It was to be found at which share of Zn replaced by Cd the density of MgZnSeS (R3m) comes to 3.904 g/cm³, within 0.020 g/cm³. For this, calculations were run with PBE in GPAW. The answer has to be looked for among 0, 33.3, 66.7 and 100 %, since runs are possible at these settings only.

First, a run at 0 % was made, giving 3.572 g/cm³.
Since the first run already used an extreme setting and its value came out too low, the search could only continue in one direction. The next run was made at 66.7 %, which gave 3.819 g/cm³.
The last two runs, joined by a straight line, reach the target at about 90 %. The run at 100 %, the nearest available setting, gave 3.913 g/cm³.
This lies within the tolerance, and the search was stopped after three runs.